Determination of the share of Mg replaced by Zn that yields a target formation energy in MgSiN2 (Pna2_1)

This section determines the share of Mg replaced by Zn at which the formation energy of MgSiN2 (Pna2_1) equals -1.03 eV/atom to within 0.02 eV/atom, using PET-OMAD-S calculations in UPET. Calculations can be carried out only at 0, 25, 50, 75 and 100 %.

The first run, at 50 %, gives -1.12 eV/atom. The value falls short of the target. Since one run does not indicate the direction of change, a second calculation is made at 75 %. It gives -1.03 eV/atom. This value meets the target of -1.03 eV/atom within the tolerance, and no further run is needed.